At which pressure does the lattice parameter c of Si4Ge4SnC (R3m) come to 47.213 Å, to within 0.050 Å? Calculations with PET-OMat-S in UPET are used to find out. Permitted settings for the runs: 0, 3, 6 and 9 GPa.

A first calculation at 0 GPa yields 48.202 Å.

Given that the present value is too high and that pressure usually shortens the lattice parameters, the appropriate next setting is 3 GPa. It gives 47.774 Å.

A straight line through the last two runs reaches the target at about 6.9 GPa. The nearest available setting is 6 GPa, which gives 47.447 Å.

The linear estimate is 8.1 GPa. The next run is therefore at 9 GPa, and it gives 47.191 Å.

This is within the tolerance, and the search ends.

The runs described above are listed below in the order in which they were performed.

\begin{tabular}{lr}
\hline
pressure (GPa) & c (Å) \\
\hline
0 & 48.202 \\
3 & 47.774 \\
6 & 47.447 \\
9 & 47.191 \\
\hline
\end{tabular}